# Finding the biaxial strain in the (010) plane that gives Zn3HgSe4 (Pm) a chosen minimum direct gap

Calculations with PBEsol in GPAW 26.7.0 are used to find out at which biaxial strain in the (010) plane the minimum direct gap of Zn3HgSe4 (Pm) equals 0.539 eV, within 0.007 eV. Only the following settings are available for runs: -1.5, -1, -0.5 and 0 %.

At 0 %, the starting point, the result is 0.451 eV. An initial calculation at the limit of the range gave a value below the target. Only settings in one direction are therefore left, and -1 % follows with 0.543 eV. That is within the tolerance, and the search is complete. An interpolation between the runs places the exact value of 0.539 eV at about -0.957 %.